The aim is to find the biaxial strain in the (001) plane at which the in-plane stress of Ba3Al2Si2 (Immm) reaches -0.421 GPa, within 0.080 GPa. Calculations with r2SCAN in VASP 6.6.1 are used to answer this. At settings other than -1, -0.5, +0.5 and +1 %, no runs could be done.

The first run, at +1 %, gives 0.784 GPa. Up to this point the value was too high. It is known that more stretching needs more tensile stress, so the search moved to +0.5 % and obtained 0.398 GPa.

The last two runs give a linear estimate of about -0.56 %. The nearest setting to this is -0.5 %, where the result is -0.409 GPa. The difference from the target is within the tolerance, and the search was complete after three runs.